The search covers 10 crystals of three elements, and ends when a candidate with an isotopically pure lattice thermal conductivity at 300 K of 118 W/(m K), within 2 W/(m K), is found. Each PET-OMat-S calculation is done in UPET. The transverse speed of sound of each candidate, known from earlier calculations, is listed below.

| candidate | transverse speed of sound (km/s) |
|---|---|
| In6SbP5 (P3m1) | 2.345 |
| ZnCd3Te4 (P3m1) | 1.627 |
| HfPtSi (half-Heusler) | 2.510 |
| ScAlN2 (P3m1) | 4.324 |
| MgTiO3 (R3c) | 4.426 |
| Al2GaN3 (I4/mmm) | 5.741 |
| B4P3N (P-43m) | 7.617 |
| MgHg2S3 (Imm2) | 1.762 |
| Ag2GeTe3 (Cmc2_1) | 1.425 |
| Ca2PBr (R-3m) | 2.679 |

For crystals of three elements, previous results suggest that the isotopically pure lattice thermal conductivity at 300 K is mostly higher when the transverse speed of sound is higher, and the candidates are chosen with this in mind.

Starting with Ca2PBr, the result is 2 W/(m K).

Too low, so B4P3N is chosen next for its higher transverse speed of sound of 7.617 km/s. Its result is 118 W/(m K).

The search is complete after two runs, as this is the crystal sought.